Using HSE06 in the unnamed code, we calculate the substitution energy of one candidate after another from 9 gallium-doped crystals that contain boron until one comes within 0.1 eV of 3.6 eV.

The table below lists the distance to the site's neighbours of each candidate, taken from earlier calculations.

```
candidate  crystal structure                      defect  mean distance to neighbours (Å)
NbB                     Cmcm  Ga-doped, cell of 28 atoms                            2.107
VB2                   P6/mmm  Ga-doped, cell of 24 atoms                            1.926
BN                  wurtzite  Ga-doped, cell of 72 atoms                            1.788
Ru2B3               P6_3/mmc  Ga-doped, cell of 40 atoms                            2.321
B13C2                   R-3m  Ga-doped, cell of 60 atoms                            2.116
ZrB2                  P6/mmm  Ga-doped, cell of 24 atoms                            2.007
InAg2BSe4                I-4  Ga-doped, cell of 32 atoms                            2.449
YB4                   P4/mbm  Ga-doped, cell of 40 atoms                            1.965
W2B                   I4/mcm  Ga-doped, cell of 24 atoms                            2.475
```

Within gallium-doped crystals that contain boron, earlier calculations suggest that a larger distance to the site's neighbours usually comes with a lower substitution energy. That tendency guides which candidate is tried next.

The search begins with Ga-doped Ru2B3, for which the calculation gives 2.2 eV. The result is below the target. We therefore move to a smaller distance to the site's neighbours and take Ga-doped NbB (2.107 Å), which gives 2.6 eV. That is too low, so the next candidate is a crystal with a smaller distance to the site's neighbours: Ga-doped YB4, whose distance to the site's neighbours is 1.965 Å. It gives 5.1 eV. Assuming a straight line through the last two results gives an estimated distance to the site's neighbours of 2.050 Å. Of the candidates still open, Ga-doped ZrB2, with 2.007 Å, is closest. It gives 2.9 eV. The search ends here without a match. Judging by the results so far and the rule that guided the search, the crystal sought should have a distance to the site's neighbours between 1.965 Å and 2.007 Å, yet none of the candidates still untried falls in that range. The closest result was that of Ga-doped ZrB2, at 2.9 eV.